The goal is a net spin moment per atom of 1.437 μB for MnB (Cmcm), with a tolerance of 0.004 μB. We vary the biaxial strain in the (001) plane and calculate each case with HISS in the unnamed code. A different method, PBEsol, was used to relax the structures first. The available settings are limited to 0, +1, +2 and +3 %. Other settings cannot be computed.

Our first run is at 0 %. It yields 1.351 μB. The opening run, at one extreme of the settings, fell short of the target. Because of this, only settings on one side are left. We try +1 % next and obtain 1.377 μB. Drawing a straight line through the last two results, we expect the target near +3.3 %. We run at +3 %, the closest setting available, and obtain 1.435 μB. This meets the target of 1.437 μB within the tolerance. The search took three runs.